### Search for a target mean nearest-neighbour distance among crystals of space group Amm2

The aim is a crystal among 11 crystals of space group Amm2 whose mean nearest-neighbour distance is 2.3585 Å, within 0.0300 Å. The mean nearest-neighbour distance is obtained with PBE+D3 in CP2K 2026.2 for one candidate after another. Below, each candidate is listed with its known mean atomic mass.

| candidate | mean atomic mass (u) |
|---|---|
| CuBiS2 | 84.16 |
| AlB5P6 | 22.24 |
| Zn2Cd2SeS3 | 66.34 |
| CuPS2 | 39.66 |
| Cd4SeS3 | 78.10 |
| AlCuTe2 | 86.43 |
| AlB5N6 | 13.76 |
| Al4SbAs3 | 56.81 |
| Al4Sb3As | 68.52 |
| Ga4AsP3 | 55.84 |
| NaInCu2O4 | 41.11 |

Among crystals of space group Amm2, a higher mean atomic mass has mostly gone with a larger mean nearest-neighbour distance in earlier results. The search uses this to pick the next candidate. For Al4Sb3As, the first candidate, the mean nearest-neighbour distance comes out as 2.5857 Å. The target lies below this value, so Ga4AsP3, at a lower mean atomic mass of 55.84 u, is calculated next: 2.3848 Å. This crystal meets the target of 2.3585 Å, so the search stops here.